**Finding the biaxial strain in the (10-10) plane at which Y3ScO6 (R3) reaches the wanted mean nearest-neighbour distance**

At what biaxial strain in the (10-10) plane does the mean nearest-neighbour distance of Y3ScO6 (R3) come to 2.131 Å, within 0.001 Å? The runs below, done with LDA in SIESTA, answer this. Keep in mind that we can run it at -0.5, 0, +0.5 and +1 %, and at no other setting.

The first run, at 0 %, gave 2.136 Å. Up to now the value is too high. It is known that stretching a crystal usually moves its atoms apart. Following that, the search moves on to -0.5 %, where the result is 2.131 Å. This result is close enough to 2.131 Å, so no further runs are needed. The search took two runs in total.